The search looks for the biaxial strain in the (100) plane that brings the in-plane stress of Si5Ge3C4 (Pm) to 1.53 GPa within 0.30 GPa, using r2SCAN calculations in GPAW. Each run must use one of the following settings: -1.6, -0.8, +0.8 and +1.6 %.

Run 1 at -1.6 %: -3.67 GPa.

So far the value is too low. Given that more stretching needs more tensile stress, -0.8 % is run next and produces -1.84 GPa.

Drawing a straight line through the last two runs puts the target at about +0.67 %. The run at +0.8 %, nearest to it, gives 1.65 GPa.

This meets the target 1.53 GPa within the tolerance. The search ends here, after three runs.

The following table gives every run in order of execution.

```
strain (%),in-plane stress (GPa)
-1.6,-3.67
-0.8,-1.84
0.8,1.65
```